The search asks which of 10 crystals that contain niobium has a volume per atom of 21.25 Å³, within 0.50 Å³. The volume per atom is calculated with PBE+D3(BJ) in VASP, one candidate at a time.

Before any calculation of the target property, the mean atomic mass of every candidate was already available, as listed below.

| candidate | structure | mean atomic mass (u) |
|---|---|---|
| HfNbSn2Te8 | Cm | 127.47 |
| NbSbF8 | Cmmm | 36.67 |
| NbWMo2O8 | P1 | 49.72 |
| NbAsO4 | Pmn2_1 | 38.64 |
| TiNbS4 | P3m1 | 44.84 |
| Nb3WTe4S4 | R3m | 91.77 |
| NbSnTe2Se2 | P2/m | 104.13 |
| NbVS4 | Pm | 45.35 |
| NbPtSe3S | P3m1 | 92.83 |
| NbAsTe2Se2 | P-6m2 | 96.83 |

The choice of candidates followed a trend seen in earlier results for crystals that contain niobium, where a higher mean atomic mass mostly comes with a larger volume per atom. The search begins with NbWMo2O8, and the calculation gives 11.64 Å³. That result is too low, so the next candidate is a crystal with a higher mean atomic mass: NbSnTe2Se2, whose mean atomic mass is 104.13 u. It gives 26.44 Å³. The last two results, joined by a straight line, point to a mean atomic mass of about 85.05 u. Since Nb3WTe4S4 comes nearest among those left, with 91.77 u, it is calculated next and gives 21.59 Å³. With this the search ended, since this crystal meets the target of 21.25 Å³, after three runs in total.